Calculations with PBE, performed with VASP, are used to establish at which shear strain between [0001] and [11-20] the band gap of ZnSiN2 (R-3m) comes to 2.08 eV within 0.03 eV. Prior to these calculations, the structures had been relaxed with r2SCAN. The settings open to calculation are restricted to 0, +1.8, +3.6 and +5.4 %.

A value of 2.30 eV results from the first run, at 0 %. The first run was made at the outermost setting available, and the value it gave lies above the target. Only settings on one side therefore remain, and the next run is made at +3.6 %, which gives 1.93 eV. From a straight line through the two most recent results, the target is expected at about +2.1 %. At +1.8 %, the closest setting available, 2.10 eV is obtained. This value lies within the tolerance of the target, so the search is concluded after three runs.